I now ask what strain along [010] under uniaxial stress brings the band gap of AlIn2Se3 (P1) to 1.933 eV, allowing a tolerance of 0.020 eV. To find out, I carried out a series of G0W0@r2SCAN calculations in VASP 6.6.1. Before these calculations, I relaxed the structures with a different method, HSE06+D3. Calculations are available only at the following settings: 0, +1.2, +2.4 and +3.6 %.

A first calculation at 0 % yields 2.133 eV. I began at one end of the range of settings, and the result there was too high. All remaining candidates lie on the opposite side, so the second run uses +1.2 %. It gives 2.029 eV. Drawing a straight line through the two most recent points, I expect the target at about +2.3 %. The nearest setting I can use is +2.4 %, giving 1.920 eV. At +2.4 % the result, 1.920 eV, meets the target. The search is therefore complete after three runs.

For reference, I collect every run from this section in the following table, in the order in which they were carried out.

```
strain (%)  band gap (eV)
0                   2.133
1.2                 2.029
2.4                 1.920
```